Using PET-OMat-S in UPET 0.3.1, calculate the shear modulus of 11 crystals that contain scandium one by one until one comes to 36.1 GPa within 3.0 GPa. Volume per atom for each candidate, from earlier calculations:

```
candidate	structure	volume per atom (Å³)
ScRuBi2O6	R3	13.4
Sc3GaInN5	Cm	11.5
Sc2Al2GaInN6	C2	10.5
Mg2ScSe3F	P-6m2	18.8
Sc2AlGaN4	Pm	12.8
Sc2TaNbRu4Si4	Pm	15.5
Sc3AlIn2N6	Cm	11.6
ScZrPt4	F-43m	17.6
ScAl5N6	P-4m2	11.3
ScMn2S3	Immm	17.3
YSc4InN6	Cm	12.3
```

Past results for crystals that contain scandium: where the volume per atom is larger, the shear modulus is mostly lower. Choosing candidates on that basis.

Run 1: Sc2Al2GaInN6, with a shear modulus of 104.5 GPa. The value is too high, so the next pick has a larger volume per atom. ScMn2S3, with 17.3 Å³, gives 44.5 GPa. From a linear estimate the target should lie at a volume per atom of about 18.3 Å³. The nearest candidate still untried is Mg2ScSe3F, at 18.8 Å³, which gives 36.5 GPa. This crystal meets the target of 36.1 GPa. Search ended after three runs.